The question is which of 9 crystals that contain cadmium has a minimum direct gap of 1.84 eV, within 0.06 eV. I calculated candidates one at a time using PBE in CP2K. Structure relaxation was done earlier with r2SCAN, and I kept those structures here. The candidates, with their known mean atomic mass:

```
candidate,structure,mean atomic mass (u)
MgHfCdGeO6,R3,48
Mg3Zn2Cd3Se8,Pm,73
Zn4Cd2Te3S3,Cm,80
Cd6TeSe2S3,Cm,88
Mg3Zn2Cd3Te8,Pm,98
ZnCdSe2,P3m1,84
Mg3Zn2Cd3S8,Pm,50
ZnCdHgTe3,Cm,127
Mg2Cd4Se3S3,P3m1,69
```

In earlier results for crystals that contain cadmium, the minimum direct gap is mostly smaller when the mean atomic mass is higher. This trend guides the choice.

The search starts at Mg2Cd4Se3S3, whose minimum direct gap is 1.06 eV. Below the target, so I went to a lower mean atomic mass. MgHfCdGeO6 (48 u) gives 3.08 eV. To bring the value down I chose Mg3Zn2Cd3S8, with a higher mean atomic mass (50 u). It gives 1.87 eV. This crystal fits the target within the tolerance, and I stopped the search after three runs.